We search for the biaxial strain in the (001) plane that brings the strain normal to the plane of BaSrRu2O6 (Amm2) to 1.10 % within 0.20 %, using PBEsol in VASP 6.6.1. Runs are available at -2.4, -1.2, +1.2 and +2.4 % and at no other setting.

Our first run uses +1.2 % and returns -1.16 %. The value so far is too low. Since a crystal that is stretched in a plane usually gets thinner across it, the search moves to -2.4 %, which gives 2.51 %. Drawing a straight line through the last two results places the target near -1.0 %. We take -1.2 %, the nearest setting we can use, and obtain 1.22 %. The value is close enough to the target, so the search concludes after three runs.